The question is which share of In replaced by Al gives ScInN2 (C2/m) a band gap of 1.43 eV, to within 0.05 eV, and it is answered by optB88-vdW calculations in CP2K 2026.2. All structures had been relaxed with LDA before the properties were calculated with a different method. Here the available settings are 0, 33.3, 66.7 and 100 %, and results exist for no others.

A first calculation at 0 % yields 1.83 eV. We started at one end of the available settings, and the value there is too high. Only the settings on the opposite side can help, so the next run uses 33.3 % and yields 1.68 eV.

A straight line through the last two runs reaches the target at about 89 %. The nearest available setting is 100 %, which gives 0.91 eV. The linear estimate from the last two runs is about 55 %, so the next run is at the nearest available setting, 66.7 %. It gives 1.40 eV. The result agrees with 1.43 eV to within the tolerance, and no further runs are needed.